Target: a change in volume per atom of 2.393 %, within 0.500 %. Candidates: 12 point defects in crystals that contain nitrogen. Method: PBE in Quantum ESPRESSO, one candidate at a time.

For each candidate, the distance to the site's neighbours is known from earlier calculations. The table shows these values.

```
candidate,crystal structure,defect,mean distance to neighbours (Å)
SrMg2N2,P-3m1,25% Sb,2.64
TiNb2CN2,P-3m1,"Pb-doped, cell of 24 atoms",2.37
HfN,NiAs type,"S-doped, −3% biaxial strain in the (0001) plane, cell of 36 atoms",2.38
BN,I-4m2,"C-doped, −2% biaxial strain in the (001) plane, cell of 32 atoms",1.57
ZrTi2N3,P-3m1,"Mo-doped, cell of 24 atoms",2.20
Zr3TiN4,Pm-3m,"W-doped, cell of 32 atoms",2.31
VN,WC type,12.5% C,2.07
ZnSnN2,R3m,"Sb-doped, cell of 28 atoms",2.07
Na5C3N6,Im-3m,"H-doped, cell of 28 atoms",1.15
Zr4HfN5,R-3m,25% Sn,3.11
Sc3AlN4,Pm-3m,"Si-doped, cell of 32 atoms",2.41
TaW2CN2,Cm,8.33% P,2.33
```

For point defects in crystals that contain nitrogen, earlier results link the two properties. Those with a larger distance to the site's neighbours mostly have a larger change in volume per atom. The next candidate is chosen on this basis.

The first candidate is Sb-doped ZnSnN2. Its change in volume per atom comes out as 0.787 %. The result is below the target. Next is W-doped Zr3TiN4, whose distance to the site's neighbours is larger, at 2.31 Å. It gives -0.025 %. W-doped Zr3TiN4 goes the wrong way. The distance to the site's neighbours alone does not decide the result. We continue. To raise the value toward the target, a crystal with a larger distance to the site's neighbours is chosen next: Si-doped Sc3AlN4, at 2.41 Å, which gives 4.700 %. This is too high. So a crystal with a smaller distance to the site's neighbours is next: TaW2CN2 with 8.33% P, with 2.33 Å. It gives 2.545 %. This is the crystal the search looked for.